Among 13 films that contain silicon, the search looks for a density of states near the Fermi level of 0.591 states/eV per atom, within 0.020 states/eV per atom. Each candidate is calculated in turn with PBEsol in the unnamed plane-wave code. Known mean nearest-neighbour distance of the candidates, from earlier calculations, is listed below.

| candidate | crystal structure | film | mean nearest-neighbour distance (Å) |
|---|---|---|---|
| IrRuSiGe(110) | P4mm | 10.3 Å | 2.496 |
| Pt4SiGe2Sn(001) | – | 11 Å, Sn at the surface | 2.464 |
| Y4Ni3Si(001) | – | 11 Å, Si at the surface | 2.591 |
| Ni3PdSi4(001) | – | 11 Å, Pd at the surface | 2.275 |
| NiPdSiGe(100) | Pmn2_1 | 6.8 Å | 2.319 |
| CoNiSi4(10-10) | R-3m | 6.5 Å | 2.270 |
| LaSi(010) | Pnma | 7.9 Å | 2.743 |
| AgIrSi2(100) | Pmn2_1 | 3.6 Å | 2.402 |
| Pt2SiGe(010) | Pmc2_1 | 6.0 Å | 2.370 |
| VW3Si6Ge2(100) | C2/m | 7.9 Å | 2.528 |
| IrRuSi2(110) | P4/mmm | 14.8 Å | 2.462 |
| BaSi(100) | Cmcm | 7.4 Å | 2.865 |
| ZrTiSi2Ge2(100) | C2 | 6.6 Å | 2.599 |

The choice is guided by earlier results for films that contain silicon: where the mean nearest-neighbour distance is larger, the density of states near the Fermi level is mostly higher as well.

NiPdSiGe(100) is run first and yields 0.430 states/eV per atom. Too low, so next is Pt4SiGe2Sn(001), with its larger mean nearest-neighbour distance (2.464 Å). It comes out at 0.262 states/eV per atom. The rule of thumb fails for Pt4SiGe2Sn(001), whose result moved off target. Since mean nearest-neighbour distance is not all that counts, more candidates follow. To bring the value up, LaSi(010) follows, whose mean nearest-neighbour distance of 2.743 Å is larger. Result: 0.780 states/eV per atom. Joining the last two results by a straight line points to a mean nearest-neighbour distance of about 2.641 Å. Among the rest, ZrTiSi2Ge2(100), at 2.599 Å, is closest. Its result is 0.578 states/eV per atom. This crystal is the one looked for, found after four runs.